Mean nearest-neighbour distance of Ir (hcp) as a function of pressure

This record follows a search for the pressure that brings the mean nearest-neighbour distance of Ir (hcp) to 2.7056 Å, within 0.0020 Å. All runs used PET-OMat-S in UPET 0.3.1. Results can be looked up for the settings 0, 5, 10, 15 and 20 GPa, but not for any intermediate setting.

At 5 GPa, the first run gives 2.7186 Å.

At this point the result is too high. It is known that pressure usually brings the atoms closer together. The search therefore continues with 10 GPa, and the value becomes 2.7068 Å.

This is within the tolerance, so the search stops here.